For SiSnSe4 (C2) we seek the biaxial strain in the (010) plane that brings its volume per atom to 30.2 Å³, allowing a tolerance of 0.1 Å³. The calculations are run with PBEsol in VASP 6.6.1. It should be borne in mind that the computations are limited to -4.5, -3, -1.5 and 0 %.

Starting at 0 %, the result is 30.6 Å³. It is known that stretching a crystal usually gives it more volume. With the present result too high, that points us towards -3 %, and the calculation there gives 29.4 Å³. A linear estimate from the last two runs puts the target at roughly -1.0 %. The nearest setting we can use is -1.5 %, and there the result is 30.0 Å³. The target of 30.2 Å³ lies between the results for -1.5 % and 0 %, which are neighbouring settings, but neither result is within the tolerance. The closer of the two is -1.5 %, with 30.0 Å³. A straight line between the two results reaches the target at about -1.0 %.